## Shear strain between [0001] and [11-20] needed for a given Fermi velocity in FeCo (WC type)

At what shear strain between [0001] and [11-20] does the Fermi velocity of FeCo (WC type) come to 2.159 ×10⁵ m/s, within a tolerance of 0.007 ×10⁵ m/s? Calculations with PBE in Quantum ESPRESSO are used to find out. For this question the available runs cover 0, +2.25, +4.5 and +6.75 % only.

The opening run is made at 0 % and comes out at 2.256 ×10⁵ m/s. Too high at the extreme setting, so the next run moves inward. At +2.25 % the result is 2.215 ×10⁵ m/s. By a linear estimate from the last two runs, the target should lie near +5.3 %. Using the closest available setting, +4.5 %, gives 2.159 ×10⁵ m/s. This meets the target of 2.159 ×10⁵ m/s within the tolerance, and the search is complete.